The question is at which biaxial strain in the (100) plane the volume per atom of InCuBr4 (C2/m) reaches 26.48 Å³, within 0.08 Å³. Calculations with r2SCAN+D3(BJ) in VASP answer it. Calculations are available only at -2.4, -1.2, 0, +1.2 and +2.4 %, so the answer must be chosen from these settings.

At 0 %, the starting point, the result is 26.72 Å³. The value so far is too high. Since stretching a crystal usually gives it more volume, the next run uses -1.2 %, which gives 26.30 Å³. Between the neighbouring settings -1.2 % and 0 % the result crosses 26.48 Å³, but no available setting lands within the tolerance. The closest is -1.2 %, at 26.30 Å³. A linear estimate puts the crossing at about -0.7 %.